Screening crystals of space group Pm that contain sulfur by density

Here the question is which of 12 crystals of space group Pm that contain sulfur reaches a density of 5.568 g/cm³, within 0.090 g/cm³. We answer it by calculating one candidate after another with PBEsol in VASP. We already know the mean atomic mass of every candidate and list it below.

```
candidate   mean atomic mass (u)
BiSbTe2S                  123.60
Sn4Te3S                   111.21
Cd6Te3Se2S                103.94
Cd6TeSe3S2                 91.92
Zn4TeSe2S                  72.39
In4CuAg3S8                 68.93
Zn2Pb2Te3S                120.00
Hg6TeSe3S2                136.01
Al2In2SeS3                 57.34
Cd8Se7S                    92.76
ZnHg3Se2S2                111.15
Zn6TeSe3S2                 68.41
```

Among crystals of space group Pm that contain sulfur, a higher mean atomic mass mostly goes with a higher density, as earlier results show. The search uses this to pick candidates.

The first candidate is Zn6TeSe3S2, and its density is 5.125 g/cm³. The result falls short of the target. We turn to a crystal with a higher mean atomic mass, Zn4TeSe2S with 72.39 u, and obtain 5.247 g/cm³. To raise the result, the next candidate is Cd8Se7S, whose mean atomic mass of 92.76 u is higher. It gives 5.542 g/cm³. This crystal fits the target of 5.568 g/cm³, and the search concludes after three runs in total.